Search among crystals of four elements for a given elastic constant C11

This search goes through 9 crystals of four elements, one at a time, until one shows an elastic constant C11 of 142 GPa within 10 GPa. Method: PBEsol in VASP 6.6.1.

Each candidate and its volume per atom, computed earlier:

<table>
<tr><th>candidate</th><th>structure</th><th>volume per atom (Å³)</th></tr>
<tr><td>HfGe2SnO8</td><td>I-4m2</td><td>11.5</td></tr>
<tr><td>AlIn3SbAs3</td><td>P3m1</td><td>28.4</td></tr>
<tr><td>AlGaAg2O4</td><td>P-3m1</td><td>11.4</td></tr>
<tr><td>AlCd2AgSe4</td><td>I-42m</td><td>26.1</td></tr>
<tr><td>AlGaIn2O6</td><td>P-6m2</td><td>11.3</td></tr>
<tr><td>BaSrAsCl</td><td>P4/mmm</td><td>31.9</td></tr>
<tr><td>AlGa3PN3</td><td>P3m1</td><td>13.0</td></tr>
<tr><td>MgZr2As3Cl</td><td>P4/mmm</td><td>21.6</td></tr>
<tr><td>Ba2TaGaO6</td><td>P4/mmm</td><td>13.2</td></tr>
</table>

For crystals of four elements, earlier calculations found a lower elastic constant C11 mostly where the volume per atom is larger. The next candidate is picked on that basis.

The search begins with HfGe2SnO8, whose elastic constant C11 is 350 GPa. That is too high, so the next candidate should have a larger volume per atom: AlCd2AgSe4, with 26.1 Å³, which gives 72 GPa. Linear estimate from the last two results: a volume per atom of about 22.4 Å³. Next is MgZr2As3Cl (21.6 Å³), the closest left, with 143 GPa. The search ends here, with this crystal as the answer.